Among 10 crystals that contain zinc, we look for one with a bulk modulus of 74.35 GPa within 4.00 GPa, calculating candidates one at a time with SevenNet-0 in SevenNet 0.13.0. Values of mean nearest-neighbour distance for all candidates, taken from earlier calculations, are as follows.

<table>
<tr><th>candidate</th><th>structure</th><th>mean nearest-neighbour distance (Å)</th></tr>
<tr><td>ZnSiO3</td><td>C2/m</td><td>1.7758</td></tr>
<tr><td>Mg2Zn3Cd3O8</td><td>P3m1</td><td>2.0323</td></tr>
<tr><td>Mg3Zn2O5</td><td>C2/m</td><td>2.1295</td></tr>
<tr><td>Zn2InAgS4</td><td>I-42m</td><td>2.4175</td></tr>
<tr><td>Mn2ZnAl4Ni</td><td>Pmmm</td><td>2.6040</td></tr>
<tr><td>ZrZnCu2Se4</td><td>I-42m</td><td>2.4722</td></tr>
<tr><td>Zn4Te3Se</td><td>P-43m</td><td>2.5880</td></tr>
<tr><td>Zn3CdO4</td><td>P-43m</td><td>2.0420</td></tr>
<tr><td>ZnHgSe2</td><td>P3m1</td><td>2.5476</td></tr>
<tr><td>MgZn4O5</td><td>Cm</td><td>1.9978</td></tr>
</table>

Among crystals that contain zinc, a larger mean nearest-neighbour distance has mostly gone with a lower bulk modulus in earlier results. The choice is guided by this.

ZnSiO3 comes first and gives 155.59 GPa. Since the result is too high, we turn to a larger mean nearest-neighbour distance and take Zn2InAgS4 (2.4175 Å). It gives 59.73 GPa. Being too low, the result calls for a smaller mean nearest-neighbour distance. Mg3Zn2O5, with 2.1295 Å, gives 155.59 GPa. After three runs, the search (target: 74.35 GPa) ended without a match. The results and the guiding rule point to a mean nearest-neighbour distance between 2.1295 Å and 2.4175 Å, yet no remaining candidate lies in that interval. The closest result was 59.73 GPa, for Zn2InAgS4.